Out of 10 crystals of space group P2/m that contain tellurium, I want one whose bulk modulus comes to 87.14 GPa within 2.00 GPa. The calculations use MACE-MPA-0 in MACE, and I do them for one candidate at a time.

I collected the formation energy of the candidates from earlier calculations in the following table.

```
candidate   formation energy (eV/atom)
ZnSnPb2Te4                     −0.3120
Co3NiTe4                       −0.1067
Pb8TeSe6S                      −0.5437
HfWTe2Se2                      −0.5387
Pb4Te2SeS                      −0.4837
Sn4Te2SeS                      −0.3561
Ge4Te2SeS                      −0.1393
Co3PtTe4                       −0.0906
HgSnPb2Te4                     −0.2885
Co3CuTe4                       −0.0501
```

Among crystals of space group P2/m that contain tellurium, a higher formation energy has mostly gone with a higher bulk modulus in earlier results, so I chose the next candidate on that basis. The first calculation, for HfWTe2Se2, gives a bulk modulus of 25.74 GPa. The value lies below the target, which points to a higher formation energy. The next candidate is Co3PtTe4, with −0.0906 eV/atom, and it yields 96.42 GPa. A straight line through the last two points gives a target formation energy of roughly −0.1494 eV/atom. Among those left, Ge4Te2SeS is closest at −0.1393 eV/atom, and its result is 56.22 GPa. The straight line through the last two results meets the target near a formation energy of −0.1018 eV/atom, so I ran Co3NiTe4, whose formation energy of −0.1067 eV/atom is the closest left. It gives 88.54 GPa. That is within tolerance of the target, so this is the crystal the search was for.